## Pt2Mo (Immm): setting the density of states near the Fermi level through the choice of thickness of a film with (001) faces

The aim was a density of states near the Fermi level of 0.746 states/eV per atom for Pt2Mo (Immm), to within 0.040 states/eV per atom, by adjusting the thickness of a film with (001) faces. The calculations used optB88-vdW in CP2K. Structural relaxation was carried out separately, with PBEsol, prior to these calculations. It should be said that the calculations are restricted to 4.1, 8.3, 12.4 and 16.5 Å.

At 8.3 Å, the calculation gives 0.913 states/eV per atom. Because the result is too high and the trend is not yet known, I ran a second calculation at 4.1 Å. The result was 1.943 states/eV per atom.

The direction was wrong, so I tried 16.5 Å on the other side instead, which gave 0.756 states/eV per atom. That is close enough to the target of 0.746 states/eV per atom, and the search concludes after three runs.